# Tuning the band gap of GaInCu2O4 (P-3m1) by strain along [0001] under uniaxial stress

We run Elk with PBEsol at several values of the strain along [0001] under uniaxial stress until the band gap of GaInCu2O4 (P-3m1) lies within 0.004 eV of 0.399 eV. The setup permits runs at 0, +0.5, +1 and +1.5 %. No intermediate or further settings enter the calculation.

Starting at 0 %, we find 0.454 eV. With the first setting at the edge of the range and its value too high, the search has only one direction to go. It proceeds to +0.5 %, which gives 0.425 eV.

A straight line through the last two runs reaches the target at about +0.95 %. The nearest available setting is +1 %, and it gives 0.397 eV. The target is met at +1 %, with 0.397 eV. In total we use three runs.

The table that follows gives the complete list of runs, ordered as we perform them.

| strain (%) | band gap (eV) |
|---|---|
| 0 | 0.454 |
| 0.5 | 0.425 |
| 1 | 0.397 |